Which of 8 crystals with the Heusler structure that contain mercury has a maximum zone-centre phonon frequency without LO shift of 222.0 cm⁻¹, to within 5.0 cm⁻¹? The maximum zone-centre phonon frequency without LO shift is calculated for one candidate after another with PBE in VASP.

The mean atomic mass is already known for each candidate and is listed below.

| candidate | mean atomic mass (u) |
|---|---|
| CdCo2Hg | 108 |
| AgAuHg2 | 177 |
| Ti2CdHg | 102 |
| ScAuHg2 | 161 |
| TiHgPt2 | 160 |
| CuHg2Sn | 146 |
| CdFe2Hg | 106 |
| Li2MgHg | 60 |

Guiding the choice is a rule from earlier results for crystals with the Heusler structure that contain mercury: as mean atomic mass rises, maximum zone-centre phonon frequency without LO shift mostly falls.

Starting with ScAuHg2, the calculation gives 157.0 cm⁻¹. Since the result is too low, CdCo2Hg is chosen next for its lower mean atomic mass of 108 u, and it gives 189.3 cm⁻¹. The value lies below the target. A candidate with a lower mean atomic mass is needed. Ti2CdHg, at 102 u, gives 196.7 cm⁻¹. Too low. Next is Li2MgHg, whose mean atomic mass of 60 u is lower, with a result of 326.5 cm⁻¹. After four runs, the search has not found the wanted crystal. The results so far, together with the rule that guided the search, place its mean atomic mass between 60 u and 102 u, yet none of the untried candidates falls in that range. The closest result came from Ti2CdHg, with 196.7 cm⁻¹.